Let us ask at what biaxial strain in the (001) plane the volume per atom of SiGe5N8 (Pm) equals 12.705 Å³, allowing a tolerance of 0.020 Å³. The answer comes from calculations with PBE, made in GPAW 26.7.0. For this question the available settings are -0.8, 0, +0.8 and +1.6 %, and the answer must be drawn from among them.

Starting at 0 %, we find 12.479 Å³.
It helps here to recall that stretching a crystal usually gives it more volume. The value obtained so far is too low, so the next run uses +1.6 %, on the side this indicates, and yields 12.715 Å³.
With this result inside the tolerance, the search is complete. It took two runs.
Between the runs, interpolation puts the point where the value is exactly 12.705 Å³ at about +1.532 %.